Tuning the lattice parameter c of LaYAl2O6 (Imm2) by pressure

For LaYAl2O6 (Imm2), we search for the pressure that gives a lattice parameter c of 5.3172 Å within 0.0040 Å. The runs use SevenNet-0 in SevenNet 0.13.0. Calculations are available only at 0, 3, 6, 9 and 12 GPa.

The search begins at 0 GPa, with a result of 5.3608 Å. So far the value is too high. The next setting is 6 GPa, chosen because pressure usually shortens the lattice parameters. It gives 5.3148 Å. It matches the target of 5.3172 Å within the tolerance. No further runs are needed.